Band gap across crystals that contain lithium: search for a target value

Sought here is a crystal among 11 crystals that contain lithium with a band gap of 4.44 eV, within 0.50 eV. Values come from G0W0@PBEsol in VASP 6.6.1, one candidate at a time. Structures used here were relaxed beforehand with PBEsol.

Listed below: the known mean atomic mass of all candidates.

```
candidate	mean atomic mass (u)
Li3Bi (Fm-3m)	57
Li4VInO6 (Cm)	24
Li2BrCl (P3m1)	32
NaLi3Br4 (Pm-3m)	45
LiMgAlF6 (P312)	19
LiAsSe2 (Cc)	60
SrLi2SnS4 (I-42m)	44
NaLiTa2O6 (R3)	49
LiHF2 (R-3m)	11
LiAlH4 (I4_1/a)	6
Li2O (Pn-3m)	10
```

Guiding the choice is a trend from earlier results for crystals that contain lithium: those with a higher mean atomic mass mostly have a smaller band gap.

1. Starting with NaLi3Br4 gives 6.96 eV.
2. Since the result exceeds the target, Li3Bi follows, with a higher mean atomic mass of 57 u, and yields 0.89 eV.
3. Drawing a straight line through the last two points suggests a mean atomic mass of roughly 50 u, so NaLiTa2O6 (49 u) is next. It gives 4.92 eV.

This is the crystal that was looked for. It meets 4.44 eV, and the search needed three runs.